**The elastic constant C12 of crystals of space group P3m1: finding a match to a target**

Among 11 crystals of space group P3m1, one with an elastic constant C12 of 27.7 GPa, within 2.0 GPa, is sought. Candidates are calculated one at a time with PBE in VASP.

Earlier calculations supply the following values of volume per atom:

```json
[
  {"candidate": "SiGeSn2", "volume per atom (Å³)": 28.86},
  {"candidate": "Mg4TeSeS2", "volume per atom (Å³)": 26.55},
  {"candidate": "Pb2SbCl", "volume per atom (Å³)": 37.74},
  {"candidate": "Be3HgS4", "volume per atom (Å³)": 17.05},
  {"candidate": "Ga3As2N", "volume per atom (Å³)": 19.63},
  {"candidate": "AlBPN", "volume per atom (Å³)": 11.62},
  {"candidate": "MgCd3SeS3", "volume per atom (Å³)": 26.27},
  {"candidate": "Be2HgTe2S", "volume per atom (Å³)": 23.96},
  {"candidate": "MoSi3C4", "volume per atom (Å³)": 11.11},
  {"candidate": "Ga2InBSb4", "volume per atom (Å³)": 28.46},
  {"candidate": "GaInSbP", "volume per atom (Å³)": 28.15}
]
```

The choice is guided by earlier results for crystals of space group P3m1: where the volume per atom is larger, values of elastic constant C12 are mostly lower.

1. First comes GaInSbP, which gives 34.8 GPa.
2. The value is too high, so SiGeSn2 is tried next for its larger volume per atom of 28.86 Å³. It gives 34.0 GPa.
3. This is more than the target, which points toward a larger volume per atom. Pb2SbCl, with 37.74 Å³, gives 17.8 GPa.

Of all three runs, the one closest to the goal was that of SiGeSn2, at 34.0 GPa. By the results so far and the guiding rule, the crystal sought should have a volume per atom between 28.86 Å³ and 37.74 Å³, yet no candidate still untried lies there, and the search ends.